To determine at which share of Sn replaced by Ge the density of SiSn (C2/m) comes to 4.215 g/cm³ (within 0.030 g/cm³), we performed a series of PBE calculations with CP2K. Runs can be carried out only at 0, 25, 50, 75 and 100 %, with no intermediate settings.

A first calculation at 75 % gives a value of 3.966 g/cm³. This is too low, and since a single run does not show which direction to take, a second run was made at 25 %, giving 4.216 g/cm³. This agrees with the target of 4.215 g/cm³ within the tolerance, and the search therefore ends here.